Which of 11 crystals that contain aluminium has a formation energy of −0.3023 eV/atom, within 0.0200 eV/atom? Each candidate is calculated in turn. The calculations use PBEsol in VASP 6.6.1. Earlier calculations give the volume per atom of each candidate. The table lists them.

| candidate | volume per atom (Å³) |
|---|---|
| AlIn2Sb3 (P3m1) | 32.8 |
| AlInAs2 (P-4m2) | 25.4 |
| Nb2AlC (R-3m) | 14.6 |
| Al3NiCu3 (Cm) | 12.4 |
| Al4Ni3Pt (Pm) | 12.6 |
| AlB4As2P3 (R3m) | 14.0 |
| Al3Ga3As4P2 (Cm) | 21.9 |
| V3Al2N (P4_132) | 11.8 |
| ScAlIn2N4 (R-3m) | 11.2 |
| Al3Pt (P-6m2) | 15.6 |
| ZnAl3In (P-1) | 18.0 |

Among crystals that contain aluminium, a larger volume per atom mostly goes with a higher formation energy. Earlier results show this. The choice of candidate follows from it.

The first candidate is Al3Ga3As4P2. Its formation energy comes out at −0.4049 eV/atom.

The value falls short. A larger volume per atom should help. AlInAs2 has 25.4 Å³ and gives −0.3053 eV/atom.

The match is found. The search ends here, after two runs.